Which of these 11 crystals that contain selenium reaches a Fermi velocity of 4.53 ×10⁵ m/s (within 0.10 ×10⁵ m/s)? We check one candidate after another with optB88-vdW calculations in SIESTA 5.4.2.

Here are the candidates with their known mean atomic mass:

```
candidate          mean atomic mass (u)
TaSe2 (CdI2 type)                112.96
ZnSe (rock salt)                  72.18
ZnCoSe2 (P-4m2)                   70.56
TiSe2 (R-3m)                      68.60
PdPtSe2 (R3m)                    114.86
GaAgTeSe (R3m)                    96.04
TiSeS (P3m1)                      52.97
PtTeSe (P3m1)                    133.88
YSe (rock salt)                   83.94
GaAuTeSe (R3m)                   118.32
PdSe2 (CdI2 type)                 88.12
```

Earlier results for crystals that contain selenium show that those with a higher mean atomic mass mostly have a higher Fermi velocity. We use that to pick the next candidate.

First up is TiSe2, with a Fermi velocity of 3.15 ×10⁵ m/s. Too low, so the next candidate should have a higher mean atomic mass. We take PdSe2 (88.12 u) and get 5.25 ×10⁵ m/s. A straight line through the last two results puts the target at a mean atomic mass of about 81.43 u. Of the candidates left, YSe comes nearest (83.94 u), and it gives 8.26 ×10⁵ m/s. The result for YSe went the wrong way, so the mean atomic mass alone does not decide it. We continue with the search. To bring the value down, we choose a crystal with a lower mean atomic mass, namely ZnCoSe2 (70.56 u). The result is 2.13 ×10⁵ m/s. Drawing a straight line through the last two points, the target should be near a mean atomic mass of 75.80 u. We take ZnSe (72.18 u), the nearest one left, and get 4.49 ×10⁵ m/s. This crystal meets the target of 4.53 ×10⁵ m/s within the tolerance, and the search ends.